The aim is to find, among 10 crystals of three elements, a crystal whose effective hole mass is 0.375 mₑ to within 0.060 mₑ. The effective hole mass was computed with PBE in Quantum ESPRESSO, one candidate at a time. Earlier calculations give the band gap of every candidate. These values are collected in the table below.

| candidate | band gap (eV) |
|---|---|
| PtSn3S8 (R-3m) | 0.994 |
| Sc5Ga2N7 (R-3m) | 0.641 |
| Ga5As4P (I-4) | 0.425 |
| TiGe3O8 (Immm) | 1.622 |
| NaYSe2 (R-3m) | 1.877 |
| Y2Ge2O7 (Fd-3m) | 3.024 |
| Sr3Hf2O7 (I4/mmm) | 3.732 |
| TiCO4 (I4_1/amd) | 2.118 |
| TiSiO4 (P-42_1m) | 1.614 |
| NaAu3Se2 (P-3m1) | 0.853 |

Among crystals of three elements, a larger band gap mostly goes with a larger effective hole mass, according to earlier results. This guides which candidate to try next.

Starting with Ga5As4P, we obtain an effective hole mass of 0.071 mₑ. This is below the target, so we turned to NaAu3Se2, whose band gap of 0.853 eV is larger. Its result is 0.397 mₑ. With this result, the crystal is identified after two runs.